Which of 11 crystals of three elements has a band gap of 3.11 eV, within 0.10 eV? To answer this, we calculated the band gap of the candidates one at a time, with GLLB-SC in GPAW. The geometries entering these calculations come from an earlier relaxation with PBE. We started from the known mean atomic mass of all candidates, given in the table below.

| candidate | mean atomic mass (u) |
|---|---|
| Pb3Se2S (Immm) | 135 |
| ZnHgS2 (R3m) | 83 |
| Na4SnS4 (P-42_1c) | 38 |
| Hf3PtS8 (R-3m) | 82 |
| MgHgSe2 (P6_3mc) | 96 |
| SnPbO3 (R32) | 75 |
| MgZnTe2 (P-4m2) | 86 |
| ZnSnH6 (Imma) | 24 |
| HfSiC2 (R3m) | 58 |
| TiSiO4 (I4_1md) | 23 |
| TiGeO4 (Cmmm) | 31 |

The selection was guided by the trend seen earlier for crystals of three elements, in which a higher mean atomic mass mostly comes with a smaller band gap.

The first candidate was MgHgSe2, whose band gap came out as 0.91 eV. This is too low, so we turned next to a crystal with a lower mean atomic mass, namely TiGeO4, whose mean atomic mass is 31 u. It gave 3.07 eV. The search therefore stopped with this crystal as the one being looked for.